At what biaxial strain in the (010) plane does the strain normal to the plane of YScN2 (C2) reach 1.10 %, within 0.10 %? Calculations with PBEsol in VASP 6.6.1 answer the question. The calculations could be run only at -2, -1, +1 and +2 %.

We start at -1 %. The result is 0.53 %. The result is too low. Basic physics says that a crystal that is stretched in a plane usually gets thinner across it. This makes -2 % the sensible next setting. It returns 1.09 %. This meets the target closely enough, and the search ends.